A crystal with a band gap of 1.661 eV within 0.100 eV is sought among 9 crystals of space group Fd-3m. The calculations, performed one candidate at a time, employ revPBE in GPAW. For each candidate, the mean nearest-neighbour distance has been determined in earlier calculations. These values are collected below.

| candidate | mean nearest-neighbour distance (Å) |
|---|---|
| Si3N4 | 1.829 |
| SnO2 | 1.933 |
| CO2 | 1.379 |
| Zr3N4 | 2.144 |
| TiO2 | 1.829 |
| Sn3N4 | 2.151 |
| LiAl | 2.777 |
| GeO2 | 1.752 |
| Ge3N4 | 1.958 |

As earlier results for crystals of space group Fd-3m show, candidates whose mean nearest-neighbour distance is larger usually have a band gap that is smaller. The search is steered by this trend.

Calculation of the band gap of GeO2, the first candidate, gives 2.097 eV.

With the result too high, Si3N4 is selected for its larger mean nearest-neighbour distance (1.829 Å). Its calculated value is 3.294 eV.

The result for Si3N4 moved away from the target, contrary to the rule of thumb, indicating that the mean nearest-neighbour distance is not the only factor. The search continues. With the result too high, Zr3N4 is selected for its larger mean nearest-neighbour distance (2.144 Å). Its calculated value is 0.653 eV.

A straight line through the last two results places the target at a mean nearest-neighbour distance of about 2.024 Å. Among the remaining candidates, Ge3N4 (1.958 Å) comes closest and gives 1.716 eV.

This identifies the crystal sought, and no further candidates need to be examined.